Searching films that contain gallium for a wanted minimum direct gap

Which of 13 films that contain gallium has a minimum direct gap of 3.491 eV, within 0.050 eV? We calculate the minimum direct gap for one candidate at a time with r2SCAN in the unnamed plane-wave code.

From earlier calculations, we have the following values of mean nearest-neighbour distance for the candidates.

| candidate | crystal structure | film | mean nearest-neighbour distance (Å) |
|---|---|---|---|
| Ga2BiSb(11-20) | R3m | 11.2 Å | 2.67 |
| AlGaIn2P4(010) | Cm | 10.0 Å | 2.40 |
| AlGaIn4As6(010) | Cm | 12.6 Å | 2.52 |
| GaAlSb2(110) | I-42d | 8.7 Å | 2.65 |
| GaAs(10-10) | wurtzite | 13.8 Å | 2.42 |
| Ga3As2P(100) | Imm2 | 3.9 Å | 2.33 |
| Al4GaAsP4(11-20) | R3m | 7.8 Å | 2.34 |
| Y2ScGaN4(11-20) | R3m | 6.6 Å | 2.07 |
| Al5GaN6(10-10) | P31m | 14.1 Å | 1.86 |
| GaCdSbSe(11-20) | R3m | 6.5 Å | 2.54 |
| Ga2InAs2P(11-20) | P3m1 | 6.2 Å | 2.43 |
| GaIn4Sb3As2(010) | Cm | 8.9 Å | 2.64 |
| GaIn3P4(010) | Cm | 6.1 Å | 2.44 |

The choice is guided by earlier results for films that contain gallium: those whose mean nearest-neighbour distance is larger mostly have a minimum direct gap that is smaller. Starting with Ga2BiSb(11-20), the calculation gives 0.323 eV. Too low, so a smaller mean nearest-neighbour distance is called for. The next choice is Al5GaN6(10-10), at 1.86 Å, and it yields 3.494 eV. With 3.494 eV, Al5GaN6(10-10) reaches the target of 3.491 eV, after two runs.